This part records a search among 14 crystals of four elements for a mean nearest-neighbour distance of 3.004 Å, within 0.050 Å. Each candidate was calculated on its own with PET-OMat-S+D3(BJ) in UPET.

For all candidates the mean atomic mass was known beforehand, as listed here.

```
candidate    structure  mean atomic mass (u)
MgZrTiO5        Cmc2_1                 30.42
Ga2Cu2SeS3          Pc                 55.21
In4SbAs2P         Aem2                 95.23
Sb4Te2SeS3          Pm                 91.74
Mg2Cd2HgTe5         C2                111.20
Cd2HgTe2S         Imm2                118.78
NaLaTi2O6       P4/mmm                 35.36
Ta2NbPO10         Pmm2                 46.13
Bi2Sb4Te8Se         Cm                133.65
Mg4Pb2I11Br         Pm                110.41
K3LiCr2O8        P-3m1                 25.44
H4C9N2O           C2/m                  9.76
YScInN3           I4mm                 48.45
AlGaInSb3           Pm                 96.13
```

For crystals of four elements, the earlier data suggest a pattern: the mean atomic mass and the mean nearest-neighbour distance mostly rise together. So when I needed a larger mean nearest-neighbour distance, I looked at candidates with a higher mean atomic mass.

1. I started with Sb4Te2SeS3, whose mean nearest-neighbour distance came out as 2.777 Å.
2. The value lies below the target, so I went on to Mg4Pb2I11Br, whose mean atomic mass is higher (110.41 u). It gave 2.989 Å.

Since this result is within the tolerance, I stopped here. This is the crystal the search was for.